At which biaxial strain in the (110) plane does the mean nearest-neighbour distance of LaCuSO (P4/nmm) reach 2.399 Å, within 0.001 Å? We answer this with PET-OMat-S calculations in UPET 0.3.1. Calculations are available only at 0, +0.5, +1 and +1.5 %.

We begin at 0 % and obtain 2.391 Å. The result so far is too low. Given that stretching a crystal usually moves its atoms apart, +0.5 % is run next and yields 2.393 Å. The last step did not go far enough. The next run, at +1 %, gives 2.396 Å. A linear estimate from the last two runs points to about +1.50 %. We run the nearest setting, +1.5 %, and obtain 2.399 Å. This satisfies the tolerance, and the search is complete after four runs.